# On the pressure required for a given density of Cs2AuPtO6 (Fm-3m)

At which pressure does the density of Cs2AuPtO6 (Fm-3m) come to 8.882 g/cm³, within 0.070 g/cm³? Calculations with PBE, carried out in CP2K, are used to answer this. Calculations can be carried out only at the following settings: 0, 5, 10, 15 and 20 GPa.

Starting at 0 GPa, the calculation gives 7.947 g/cm³. With the value too low, the choice of the next setting follows from physics: pressure raises the density. The run at 5 GPa gives 8.496 g/cm³. A linear estimate from the last two results places the target at about 8.5 GPa. The closest setting available, 10 GPa, gives 8.873 g/cm³. The target is thus met within the tolerance, and the search concludes after three runs.

The table below summarises every run described so far, arranged in the order of execution.

```
pressure (GPa),density (g/cm³)
0,7.947
5,8.496
10,8.873
```